Identifying crystals of four elements with a target formation energy

This study searches 12 crystals of four elements for a formation energy of -1.17 eV/atom within 0.09 eV/atom. Each candidate is evaluated in turn with PBE as implemented in SIESTA 5.4.2. For each candidate, the mean atomic mass is available in advance and is shown below.

```
candidate          mean atomic mass (u)
SrYGaO4 (I4mm)                     44.3
YSc2InN4 (Cmme)                    43.7
CdOs4PbB4 (Cmmm)                  112.4
Cs2CuAuO2 (C2/m)                   93.1
TiTaPb2O6 (Fm-3m)                  73.9
ZrTaNb5N7 (Cm)                     59.6
ZrHf3P3C (Amm2)                    91.5
Al3Ga3As5P (P3m1)                  58.0
AlGa2In2As5 (R3m)                  77.1
Ta2NbVN4 (P3m1)                    70.2
MgZn4CdO6 (P2/m)                   41.2
Mg4SiGeO8 (P3m1)                   23.3
```

The choice of candidates is guided by the observation, from earlier results for crystals of four elements, that a higher mean atomic mass tends to coincide with a higher formation energy. For the first candidate, Cs2CuAuO2, the calculated formation energy is -0.97 eV/atom. Since the result lies above the target, the next candidate should have a lower mean atomic mass. The choice is ZrHf3P3C (91.5 u), giving -1.18 eV/atom. Agreement with -1.17 eV/atom is achieved within the tolerance, identifying this crystal as the one sought.